The aim here is to find the biaxial strain in the (001) plane at which the mean nearest-neighbour distance of Zr3Hf5N8 (P2/m) equals 2.2455 Å to within 0.0007 Å. The calculations use MACE-MPA-0 as implemented in MACE. Calculations are available only at -2.25, -1.5, -0.75 and 0 %.

The initial run is made at 0 % and gives 2.2554 Å.

It is known that stretching a crystal usually moves its atoms apart. Given a result that is too high, the search continued with -0.75 %, which gave 2.2503 Å.

From a linear estimate through the last two points, the target lies at about -1.46 %. The next run therefore uses -1.5 % and gives 2.2455 Å.

The value falls within the tolerance, which ends the search after three runs.